This search looked for the biaxial strain in the (110) plane that brought the strain normal to the plane of Li6MgF8 (Fm-3m) to 0.56 %, with a tolerance of 0.10 %, using PET-MAD-S 1.6 in UPET 0.3.1. The set of settings at which runs could be made was restricted to -2, -1, +1 and +2 %.

A first calculation was made at −2 %. The result was 1.10 %. The current value was too high, and a crystal that is stretched in a plane usually gets thinner across it. Accordingly, −1 % was chosen as the next setting. Its run gave 0.52 %. The target was reached at −1 %, with 0.52 %, after two runs.